**Exercise: matching a maximum zone-centre phonon frequency without LO shift within a set of crystals of four elements**

Among 11 crystals of four elements, we search for one with a maximum zone-centre phonon frequency without LO shift of 665.77 cm⁻¹ within 30.00 cm⁻¹, calculating each candidate separately with SevenNet-l3i5 in SevenNet 0.13.0. Before starting, we collect the volume per atom of each candidate from earlier calculations in a table.

| candidate | structure | volume per atom (Å³) |
|---|---|---|
| InCoAu2Sb | P3m1 | 21.2 |
| Sc2AlIn3N6 | Pm | 11.9 |
| HfWMo2N4 | P2/m | 10.5 |
| Hf3Nb3Al2C4 | P3m1 | 14.5 |
| CuSbTeSe | P3m1 | 27.1 |
| Mn4Hg2TeSe5 | P3m1 | 28.5 |
| Sr2MgB2O6 | C2/m | 11.7 |
| HfVCN | P3m1 | 10.6 |
| LiRePb2O6 | Fm-3m | 12.9 |
| TiCoSi3Ge | C2 | 13.6 |
| NaLiY2S4 | Cm | 21.7 |

To guide the choice, we use a trend from earlier results for crystals of four elements: those with a larger volume per atom mostly have a lower maximum zone-centre phonon frequency without LO shift.

We begin with Sr2MgB2O6 and obtain 1217.96 cm⁻¹.

To bring the value down, NaLiY2S4 is calculated (volume per atom 21.7 Å³, larger): 316.35 cm⁻¹.

Too low, then. Next is Hf3Nb3Al2C4, whose volume per atom of 14.5 Å³ is smaller, and it yields 655.52 cm⁻¹.

With this crystal the search ends after three runs.